The question to be answered is at which biaxial strain in the (001) plane the density of LaTaO4 (Cmc2_1) reaches 7.728 g/cm³, within 0.020 g/cm³. It is answered by calculations with PBEsol in Quantum ESPRESSO. Calculations can be carried out at the following settings only: 0, +1.2, +2.4 and +3.6 %.

The search is begun at +3.6 %, where 7.553 g/cm³ is found.

It is known that stretching a crystal usually lowers its density. With the current value too low, the setting is therefore moved to +2.4 %, and 7.665 g/cm³ is obtained.

If the last two points are joined by a straight line, the target is met at roughly +1.7 %. At +1.2 %, the nearest setting that can be used, the result is 7.771 g/cm³.

Between +1.2 % and +2.4 %, which are neighbours among the available settings, the result passes through 7.728 g/cm³. Neither value is within the tolerance, however. The setting +1.2 % comes closest, giving 7.771 g/cm³. If a straight line is drawn between the two results, the target is met at about +1.7 %.

The runs are collected in the following table, in the order in which they were made.

```
strain (%)  density (g/cm³)
3.6                   7.553
2.4                   7.665
1.2                   7.771
```